Sought is the biaxial strain in the (001) plane at which AlGa3In2N6 (Cm) has a density of 5.836 g/cm³, within 0.020 g/cm³. Calculations with SevenNet-l3i5 in SevenNet 0.13.0 are used. Runs are restricted to -3, -1.5, 0, +1.5 and +3 %, and no other settings can be used.

A first run is made at 0 %, giving 5.892 g/cm³. It is known that stretching a crystal usually lowers its density. With the current value too high, +3 % was therefore chosen next, and 5.696 g/cm³ was obtained. From a straight line through the last two results, the target is expected at about +0.9 %. The run at +1.5 %, the nearest possible, gives 5.791 g/cm³. The target of 5.836 g/cm³ is bracketed by the adjacent settings 0 % and +1.5 %, neither of which is close enough. The best available result is therefore 5.791 g/cm³, from +1.5 %. A straight line between the two results reaches 5.836 g/cm³ at approximately +0.8 %.

Listed below are all of the runs mentioned, in the order in which they were performed.

```
strain (%)  density (g/cm³)
0                     5.892
3                     5.696
1.5                   5.791
```